This section identifies which of 10 crystals that contain calcium reaches a maximum zone-centre phonon frequency without LO shift of 324.48 cm⁻¹ to within 40.00 cm⁻¹. Each candidate is calculated in turn with PBE+D3 in CP2K.

The volume per atom of each candidate is known from earlier calculations and is listed below.

```
candidate   structure  volume per atom (Å³)
Ca4SnAs          I4mm                  29.5
CaLi4Se2I2     P4/mmm                  26.0
Ca3PbO          Pm-3m                  22.6
CaGaGeH          P3m1                  17.5
Ca4SbAs          I4mm                  29.1
CaCd        CsCl type                  27.5
CaGaSnH          P3m1                  20.3
CaGaSiH          P3m1                  16.9
Ca4BiAs          I4mm                  30.0
BaCa3O          Pm-3m                  29.9
```

For crystals that contain calcium, earlier results indicate that the maximum zone-centre phonon frequency without LO shift is mostly lower where the volume per atom is larger. This trend guides the search.

1. For Ca4SnAs, the first candidate, the maximum zone-centre phonon frequency without LO shift comes out as 233.98 cm⁻¹.
2. To raise the result, we select Ca4SbAs, with a smaller volume per atom of 29.1 Å³. Its value is 237.15 cm⁻¹.
3. The value is too low. We therefore turn to CaCd, whose volume per atom is smaller at 27.5 Å³, and obtain 146.46 cm⁻¹.
4. Against the rule of thumb, CaCd leads away from the target, indicating that the volume per atom alone does not decide the result. We continue the search. Since the result falls short of the target, the next candidate has a smaller volume per atom. This is Ca3PbO (22.6 Å³), which gives 299.56 cm⁻¹.

With a result matching 324.48 cm⁻¹, this crystal is the one sought, identified after four runs.